Searching films that contain antimony for a wanted ionisation energy

Among 11 films that contain antimony, we looked for one with an ionisation energy of 5.10 eV, within 0.05 eV. The ionisation energy was calculated with HSE06@PBE in GPAW, candidate by candidate. The geometries came from an earlier relaxation with PBEsol.

The band gap of every candidate was already known from earlier calculations. Here they are.

| candidate | crystal structure | film | band gap (eV) |
|---|---|---|---|
| AlGa2SbAs2(100) | Imm2 | 8.3 Å | 1.3 |
| Al2In3SbP4(010) | Cm | 6.2 Å | 1.1 |
| Ga2SbAs(110) | – | 8 Å, Sb at the surface | 1.1 |
| Al2GaSbP2(010) | – | 12 Å, Sb at the surface | 0.7 |
| AlGaSbAs(11-20) | P3m1 | 4.2 Å | 2.2 |
| Ga3Sb2P(10-10) | – | 11 Å, P at the surface | 0.9 |
| Rb3Sb(0001) | P6_3/mmc | 22.3 Å | 0.7 |
| In5Sb3As2(110) | – | 12 Å, As at the surface | 0.9 |
| AlIn2SbP2(100) | Imm2 | 4.2 Å | 2.0 |
| ZnSnSbP(110) | – | 9 Å, P at the surface | 0.7 |
| Al2SbP(11-20) | P3m1 | 8.2 Å | 1.8 |

For films that contain antimony, earlier data linked band gap and ionisation energy. A larger band gap mostly came with a higher ionisation energy. That guided which candidate we tried. The search began with AlGaSbAs(11-20), which gave 5.71 eV. That was too high. So a crystal with a smaller band gap came next: Al2SbP(11-20), with 1.8 eV. It gave 5.41 eV. From the last two results, a straight line pointed to a band gap near 1.4 eV. We took AlGa2SbAs2(100), whose band gap was 1.3 eV. It gave 5.10 eV. The crystal matched the target. We stopped here.